This section determines the share of B replaced by Al that brings the mean nearest-neighbour distance of BN (P-6m2) to 1.616 Å, to within 0.020 Å, using rVV10 as implemented in the unnamed code. Calculations are available only at the settings 0, 25, 50, 75 and 100 %.

The search begins at 75 %, where the result is 1.746 Å. Since the result is too high and its dependence on the setting is not yet known, a second calculation is made at 25 %, giving 1.567 Å.

The last two results, joined by a straight line, point to about 39 %. Since the nearest available setting is 50 %, the next run is made there. It gives 1.664 Å. No setting satisfies the tolerance in this case. The results for 25 % and 50 %, which are neighbours among the available settings, bracket the target of 1.616 Å without either coming close enough. The best of them is 50 %, with 1.664 Å. On a straight line between the two results, the target corresponds to about 38 %.